Among crystals of three elements: which crystal has the effective hole mass we need

We look for an effective hole mass of 0.909 mₑ, within 0.070 mₑ, among 8 crystals of three elements. The effective hole mass is calculated with r2SCAN in VASP 6.6.1, one candidate at a time. The crystal structures were relaxed beforehand with a different method, PBE. First, the band gap of every candidate. Earlier calculations give these values:

| candidate | structure | band gap (eV) |
|---|---|---|
| K2NaCl3 | I4/mmm | 5.57 |
| ZnBe3O4 | Amm2 | 4.14 |
| YGaN2 | Cm | 1.90 |
| MgBeO2 | Cm | 5.03 |
| HfTiO4 | P-42_1m | 2.66 |
| Sc2AlN3 | C2/m | 0.85 |
| Pb2TeS | Pm | 0.71 |
| Zn2TeSe | P3m1 | 0.92 |

Earlier results give us a rule of thumb for crystals of three elements. When the band gap is larger, the effective hole mass is mostly larger too. This guides which candidate we try.

1. The first candidate is HfTiO4. Its effective hole mass comes out as 2.376 mₑ.
2. The result is too high. We move to a smaller band gap and take Pb2TeS (0.71 eV). It gives 0.177 mₑ.
3. Draw a straight line through the last two results. It reaches the target near a band gap of 1.36 eV. The closest remaining candidate is Zn2TeSe (0.92 eV), and it gives 0.268 mₑ.
4. The result is too low. We move to a larger band gap and take YGaN2 (1.90 eV). It gives 1.816 mₑ.

So far the results point to a window. The wanted crystal should have its band gap between 0.92 eV and 1.90 eV. That follows from the data and from the rule we searched by. But no untried candidate sits in that window, so the search closes empty. Closest so far: Zn2TeSe, with 0.268 mₑ.